Solution: a crystal among crystals of space group P-3m1 with a set bulk modulus

Among 10 crystals of space group P-3m1, we look for one with a bulk modulus within 8.0 GPa of 170.2 GPa. Calculations with r2SCAN in the unnamed plane-wave code are run for one candidate at a time. The table below lists the volume per atom of every candidate, taken from earlier calculations.

\begin{tabular}{lr}
\hline
candidate & volume per atom (Å³) \\
\hline
ZrHf2CN2 & 12.06 \\
Eu3Te2S & 31.67 \\
In2AuSb3 & 26.65 \\
InAuPd2 & 17.26 \\
Nb4Si2CN & 13.82 \\
Sr3Zr2RuO9 & 13.48 \\
Ba3ZrPb2O9 & 15.43 \\
LuGa2InO6 & 11.70 \\
Hf2TaC2N & 11.73 \\
LaSc2N3 & 13.55 \\
\hline
\end{tabular}

For crystals of space group P-3m1, earlier results show that volume per atom and bulk modulus mostly move in opposite directions: a larger volume per atom usually means a lower bulk modulus. The choice follows from this.

The first candidate is InAuPd2, with a bulk modulus of 127.3 GPa.

The value falls short of the target, which points to a crystal with a smaller volume per atom. LaSc2N3 has 13.55 Å³, and its calculation gives 170.2 GPa.

No further crystals need to be checked, since this one is within the tolerance of the target.